Which of 10 crystals that contain aluminium has an effective electron mass of 0.215 mₑ, within 0.030 mₑ? The effective electron mass is calculated with LDA in SIESTA 5.4.2, one candidate at a time. Before these calculations, the structures had been relaxed with PBEsol.

Earlier calculations give the band gap for each candidate, as listed below.

| candidate | structure | band gap (eV) |
|---|---|---|
| AlGaP2Se8 | C2 | 0.864 |
| Al3GaInAs2P3 | Pm | 0.960 |
| AlInC3N6 | R3c | 2.263 |
| AlSb | wurtzite | 0.993 |
| AlGa2In2P5 | R3m | 0.873 |
| AlInO3 | R3c | 2.405 |
| ScAl5In2N8 | P2/m | 2.053 |
| AlGaP2S8 | C2 | 1.705 |
| Al2SbAs | R3m | 0.430 |
| ScAlN2 | Pna2_1 | 2.443 |

In crystals that contain aluminium, as earlier results show, the effective electron mass mostly rises with the band gap: a larger band gap goes with a larger effective electron mass. This guides the search.

The first candidate is Al3GaInAs2P3. Its effective electron mass comes out as 0.140 mₑ. Since the value is too low, AlSb is chosen next for its larger band gap, 0.993 eV. It gives 0.149 mₑ. Too low. The search moves to a larger band gap and takes AlGaP2S8 (1.705 eV). Its result is 0.729 mₑ. Given the rule of the search and the results of three runs, the wanted band gap should be between 0.993 eV and 1.705 eV. No candidate that has not yet been tried has a value in that span, so the search ends without a match. The best result was 0.149 mₑ, for AlSb.